## Strain along [1-100] under uniaxial stress as a means of setting the volume per atom of KYAg10 (P6/mmm)

This section determines the strain along [1-100] under uniaxial stress at which KYAg10 (P6/mmm) attains a volume per atom of 20.201 Å³, within 0.010 Å³, using PBEsol calculations carried out in VASP. Calculations are available at -1.6, -0.8, 0, +0.8 and +1.6 % and at no other settings.

The first run, at +0.8 %, gives 20.263 Å³. It is known that stretching a crystal usually gives it more volume. Given a value that is too high, the search turns to -0.8 %, where the result is 20.157 Å³. A straight line through the last two runs reaches the target at about -0.14 %. The nearest available setting is 0 %, which gives 20.208 Å³. Thus 0 % is the setting sought, with a value of 20.208 Å³, found after three runs.